So, for GaIn3O6 (R3): which biaxial strain in the (0001) plane brings its minimum direct gap to 1.51 eV, to within 0.01 eV? We'll work it out with PBE, using CP2K 2026.2. All structures had already been relaxed with PBEsol before these calculations. We can only run it at -3, -2, -1 and 0 %, so those are the settings to pick from.

The first run, at 0 %, gives 1.46 eV. Here the first run already used the outermost setting and landed too low. With only one side left to try, we take -1 %, and the result is 1.51 eV. This result meets the target within the tolerance, and with two runs made, we're finished.